At which biaxial strain in the (0001) plane does the maximum zone-centre phonon frequency without LO shift of InSbSe3 (R3m) reach 220 cm⁻¹, within 1 cm⁻¹? This is answered by calculations with MACE-MPA-0+D3(BJ) in MACE 0.3.16. The setting can take only the values -1.5, -0.75, 0, +0.75 and +1.5 %, and each run uses one of these.

The first run, at +1.5 %, gives 209 cm⁻¹. Since the first run sat at the end of the available range and fell short of the target, the remaining candidates all lie on one side. +0.75 % is taken next and yields 213 cm⁻¹. A straight line through the last two points puts the target near −0.56 %. We run at −0.75 %, the nearest available setting, and obtain 220 cm⁻¹. The target is reached within the tolerance after three runs, and the search ends here.